Which of 11 crystals of four elements has an elastic constant C33 of 107 GPa, within 20 GPa? The elastic constant C33 is calculated for one candidate at a time, with SevenNet-l3i5 in SevenNet.

Values of the mean nearest-neighbour distance from earlier calculations are given below for all candidates.

| candidate | structure | mean nearest-neighbour distance (Å) |
|---|---|---|
| HfSiSnC | P3m1 | 2.1077 |
| Al3Ga2Sb2P3 | R3m | 2.4409 |
| SnPb2TeSe2 | P-3m1 | 3.1074 |
| Sr3HfNb2O9 | P-3m1 | 2.2182 |
| BaSr2Hf3O9 | P4/mmm | 2.2440 |
| HfTi2CN2 | P3m1 | 2.1711 |
| Cd2GeSnO6 | R3 | 2.0134 |
| Al2PbB2O7 | R32 | 1.5616 |
| MgZnCd2Te4 | P3m1 | 2.7892 |
| MgBeSi2As4 | I-4 | 2.3598 |
| AlInCu2O4 | P-3m1 | 1.9122 |

The choice was guided by earlier results for crystals of four elements, in which the elastic constant C33 is mostly lower where the mean nearest-neighbour distance is larger.

The first candidate is Al2PbB2O7, and its elastic constant C33 comes out as 134 GPa.

Since the value is too high, a candidate with a larger mean nearest-neighbour distance is chosen. AlInCu2O4 (1.9122 Å) gives 448 GPa.

Contrary to the rule of thumb, AlInCu2O4 lies further from the target. The mean nearest-neighbour distance alone therefore does not decide the result, and the search goes on. A crystal with a larger mean nearest-neighbour distance is required, as the last value is too high. MgZnCd2Te4, whose mean nearest-neighbour distance is 2.7892 Å, yields 63 GPa.

With the result too low, Al3Ga2Sb2P3 is taken next, as its mean nearest-neighbour distance of 2.4409 Å is smaller. It gives 114 GPa.

Al3Ga2Sb2P3 meets the target with 114 GPa, after four runs.